The question here is which share of Zn replaced by Cd brings the lattice parameter c of ZnCo2Si (P4/mmm) to 6.51 Å, within 0.03 Å. I ran r2SCAN+rVV10 in the unnamed plane-wave code to find it. The available runs cover 0, 33.3, 66.7 and 100 % and nothing in between.

The run at 33.3 % comes out at 6.23 Å.

That is too low, and one run does not tell me which way to go, so I try 66.7 % next. It gives 6.41 Å.

From a straight line through the last two runs I expect the target near 85 %, so I go to 100 %, the closest available. The result is 6.53 Å.

This result meets the target within the tolerance, and three runs were enough.